Which of 12 crystals of three elements has an elastic constant C12 of 118.25 GPa, within 5.00 GPa? The elastic constant C12 was calculated with SevenNet-l3i5 in SevenNet, one candidate at a time. Below, each candidate is listed with its volume per atom as found in earlier calculations.

| candidate | structure | volume per atom (Å³) |
|---|---|---|
| CrAlMo | I4mm | 13.954 |
| SiGe5N8 | R-3m | 9.951 |
| HgPbSe2 | P3m1 | 35.416 |
| Fe2NiSn | F-43m | 13.522 |
| TiNbN2 | P3m1 | 12.876 |
| Ca3ZnO4 | Pm-3m | 13.222 |
| HfMoN | P3m1 | 13.483 |
| TiAl2Ni | P3m1 | 14.895 |
| Ga5InAs6 | P31m | 24.744 |
| MnFeCo6 | P4/mmm | 10.733 |
| CoIr2Si6 | P-3m1 | 14.560 |
| Ta2Al3Co | R-3m | 14.704 |

For crystals of three elements, previous calculations suggest a simple rule: where the volume per atom is larger, the elastic constant C12 is mostly lower. The next candidate is picked accordingly.

A first calculation for SiGe5N8 yields an elastic constant C12 of 136.11 GPa. Too high, so we looked for a larger volume per atom. The choice is TiNbN2, whose volume per atom is 12.876 Å³, and the result is 168.69 GPa. With TiNbN2 the value went the wrong way, contrary to the rule of thumb. Clearly the volume per atom does not decide everything, and the search goes on. Since the value is too high, the next candidate should have a larger volume per atom. That is Ta2Al3Co, at 14.704 Å³, and it yields 117.65 GPa. This crystal is the one we were looking for, so the search stops here.